The goal is a minimum direct gap of 1.95 eV for ZrTiPb2O6 (P4mm), within 0.01 eV. The setting varied is the biaxial strain in the (001) plane. Calculations use PBEsol in VASP 6.6.1. Calculations are restricted to the settings -0.8, 0, +0.8 and +1.6 %.

The first run is at +1.6 %. It gives 1.89 eV.

The first run used the setting at one end of the range, and its value is too low. Only settings on one side of it remain. The next run uses +0.8 %. It gives 1.95 eV. The result is close enough to the target. The search finishes after two runs.